This search runs through 11 crystals of space group R-3m one by one. It stops at a maximum zone-centre phonon frequency without LO shift of 313.08 cm⁻¹, within 10.00 cm⁻¹. All calculations use PET-OMat-S in UPET. Each candidate has a mean nearest-neighbour distance from earlier calculations. These are listed below.

| candidate | mean nearest-neighbour distance (Å) |
|---|---|
| YNbC2 | 2.3252 |
| Pt4GeTe5 | 2.7962 |
| In3BN4 | 2.2000 |
| AlFe6Si | 2.4116 |
| ZrAlC2 | 2.2404 |
| HfW4C5 | 2.1898 |
| Al2Cu3Ir3 | 2.5385 |
| Co3PtSnS2 | 2.2905 |
| Al4NiRu | 2.4792 |
| Y2Sc3N5 | 2.3216 |
| LiAl2HgPd4 | 2.5971 |

Earlier results for crystals of space group R-3m show a trend. Those with a larger mean nearest-neighbour distance mostly have a lower maximum zone-centre phonon frequency without LO shift. This guides the choice.

The opening candidate, ZrAlC2, yields 582.67 cm⁻¹.

Too high. Al2Cu3Ir3, with a larger mean nearest-neighbour distance of 2.5385 Å, comes next. It yields 317.69 cm⁻¹.

This is the crystal sought. The search ends after two runs.